The question is at which strain along [0001] under uniaxial stress the Fermi velocity of AuSn (NiAs type) reaches 10.67 ×10⁵ m/s, within 0.01 ×10⁵ m/s. I answer it with PBEsol+D3(BJ)+SOC calculations in GPAW 26.7.0. The geometries come from an earlier relaxation with r2SCAN. The settings open to me are -1.5, -0.75, 0, +0.75 and +1.5 %. Nothing in between can be run.

The first run, at 0 %, gives 10.73 ×10⁵ m/s. The value is above the target. With only one point I cannot tell which way to move, so I ran a second calculation at -1.5 %, which gives 10.80 ×10⁵ m/s. From the last two runs, a linear estimate points to about +1.29 %, so I chose +1.5 % as the nearest available setting. It gives 10.67 ×10⁵ m/s. That meets the target within tolerance. I ended the search after three runs.

I list the runs here in the sequence in which I carried them out.

```json
[
  {"strain (%)": 0, "mean Fermi velocity (×10⁵ m/s)": 10.73},
  {"strain (%)": -1.5, "mean Fermi velocity (×10⁵ m/s)": 10.80},
  {"strain (%)": 1.5, "mean Fermi velocity (×10⁵ m/s)": 10.67}
]
```